The task is to find the share of Hf replaced by Zr that brings the transverse speed of sound of Hf4NbC3N2 (Imm2) to 3.865 km/s, within 0.040 km/s. Each run is a PET-MAD-S 1.6 calculation in UPET 0.3.1. Only the settings 25, 50, 75 and 100 % are open to us.

The starting point is 50 %. There the value is 4.103 km/s. We are above the target. To learn the direction, a second run is needed. At 25 % it gives 3.853 km/s. This meets the target within the tolerance. The search took two runs.